### Locating a desired value of transverse speed of sound among crystals of space group P4/mmm

To find which of 13 crystals of space group P4/mmm reaches a transverse speed of sound of 2.842 km/s to within 0.100 km/s, candidates were calculated in turn using r2SCAN as implemented in the unnamed plane-wave code. For each candidate, the mean nearest-neighbour distance had already been calculated. These values are as follows.

```
candidate  mean nearest-neighbour distance (Å)
Y2Sc5InN8                               2.2871
Hf2SiC                                  2.4995
Al5Co4Pt                                2.4720
Mn4Co3Pt                                2.5028
Ti2TaRu3                                2.6721
Ti2CoW                                  2.6507
PtWMo2                                  2.7812
ScHfN2                                  2.2493
Mn4Co3Ni                                2.4718
Ti3Cu2Mo                                2.6574
Sc3GaN4                                 2.1670
Mn4Co3Pd                                2.5040
ZrHfSiC                                 2.5162
```

The choice was guided by earlier results for crystals of space group P4/mmm, in which a larger mean nearest-neighbour distance usually accompanied a lower transverse speed of sound. For ScHfN2, the first crystal calculated, the transverse speed of sound is 4.554 km/s. The value being too high, the search turns to ZrHfSiC, which has a larger mean nearest-neighbour distance (2.5162 Å). Its calculated value is 3.510 km/s. A straight line through the last two results puts the target at a mean nearest-neighbour distance of about 2.6870 Å. Of the remaining candidates, Ti2TaRu3 comes closest with 2.6721 Å, and it gives 3.177 km/s. This is too high, so a crystal with a larger mean nearest-neighbour distance is taken next: PtWMo2, with a mean nearest-neighbour distance of 2.7812 Å. It gives 2.829 km/s. Its result meets the target of 2.842 km/s within the tolerance, which identifies it as the crystal sought.